I search 9 crystals of space group Fm-3m for an elastic constant C44 of 89.92 GPa, within 3.00 GPa. Each candidate gets its own MACE-MPA-0 calculation in MACE 0.3.16. Earlier calculations give the volume per atom for each candidate, listed below.

<table>
<tr><th>candidate</th><th>volume per atom (Å³)</th></tr>
<tr><td>CaTi2SnO6</td><td>12.1</td></tr>
<tr><td>KNb2BiO6</td><td>13.6</td></tr>
<tr><td>Sr2LiReO6</td><td>12.5</td></tr>
<tr><td>Cs2PtH6</td><td>20.1</td></tr>
<tr><td>HfTaPb2O6</td><td>14.0</td></tr>
<tr><td>K2TaNbO6</td><td>13.2</td></tr>
<tr><td>Li3Zn</td><td>16.7</td></tr>
<tr><td>Sr2NbAuO6</td><td>14.1</td></tr>
<tr><td>Cs2TiCl6</td><td>33.1</td></tr>
</table>

I let earlier results for crystals of space group Fm-3m guide the choice. In those, the elastic constant C44 is mostly lower where the volume per atom is larger.

Cs2PtH6 goes first, at 7.62 GPa.

That is too low, so I take a crystal with a smaller volume per atom next: CaTi2SnO6, whose volume per atom is 12.1 Å³. It gives 90.49 GPa.

This lies within the tolerance, so the search ends with this crystal after two runs.